Using optB88-vdW in Quantum ESPRESSO 7.5, we work through 11 crystals of three elements, one at a time, in search of a minimum direct gap of 1.605 eV within 0.200 eV. The crystal structures come from an earlier relaxation with PBEsol. The mean atomic mass of each candidate is already known and appears in the following table.

| candidate | mean atomic mass (u) |
|---|---|
| Sc2InN3 (P-3m1) | 41.13 |
| ZnCO3 (R-3c) | 25.08 |
| TaNbO5 (Pmn2_1) | 50.55 |
| Mg4ZnO5 (I4/m) | 24.26 |
| AlIn4N5 (C2/m) | 55.63 |
| Sc3In2N5 (I4/mmm) | 43.45 |
| Li5BrCl4 (Immm) | 25.64 |
| InTlS2 (P6_3/mmc) | 95.83 |
| Sc3GaO6 (R3) | 30.06 |
| Al3GaO6 (R3) | 24.67 |
| YCO (C2/m) | 38.97 |

The choice follows a trend from earlier results for crystals of three elements: where the mean atomic mass is higher, the minimum direct gap is mostly smaller.

1. The search starts at ZnCO3, whose minimum direct gap is 4.682 eV.
2. The value exceeds the target, so we move to AlIn4N5, whose mean atomic mass of 55.63 u is higher. It gives 0.782 eV.
3. Drawing a straight line through the two latest results, we expect the target at a mean atomic mass of about 49.18 u. We take TaNbO5, at 50.55 u the closest left, and obtain 2.825 eV.

After three runs, the search ends without a match. The results so far and the rule that guides the search place the wanted crystal at a mean atomic mass between 50.55 u and 55.63 u, yet none of the untried candidates falls in this range. The closest result is that of AlIn4N5, at 0.782 eV.